# Finding a crystal with a set in-plane Young's modulus among single layers

Which of 16 single layers reaches an in-plane Young's modulus of 54 N/m? A deviation of up to 5 N/m is accepted. The candidates are calculated one after the other, using PBE in VASP.

The mean nearest-neighbour distance of each candidate is known from earlier calculations. The values are listed below.

| candidate | mean nearest-neighbour distance (Å) |
|---|---|
| HfS2 | 2.55 |
| SnS2 | 2.60 |
| SnBrN | 2.36 |
| MgI2 | 2.95 |
| VTeSe | 2.57 |
| Y2Te3 | 3.04 |
| HfIN | 2.45 |
| ZrSe2 | 2.71 |
| HfO2 | 2.10 |
| Nb2SeS3 | 2.50 |
| GaAgSeS | 2.47 |
| SnBiSbSe4 | 2.91 |
| Si | 2.25 |
| ZrHfSnS6 | 2.57 |
| HfSe2 | 2.68 |
| BiAsTeSe2 | 2.82 |

For single layers, earlier results link the mean nearest-neighbour distance to the in-plane Young's modulus. A larger mean nearest-neighbour distance mostly means a lower in-plane Young's modulus. Candidates are chosen accordingly.

1. The first calculation is for SnBrN. The result is 112 N/m.
2. Too high. The next pick is ZrSe2, whose mean nearest-neighbour distance is larger, at 2.71 Å. It gives 61 N/m.
3. A straight line through the last two results puts the target at a mean nearest-neighbour distance of about 2.76 Å. Among those left, BiAsTeSe2 comes nearest, at 2.82 Å. It gives 57 N/m.

The condition is fulfilled by this crystal. No further candidates are examined.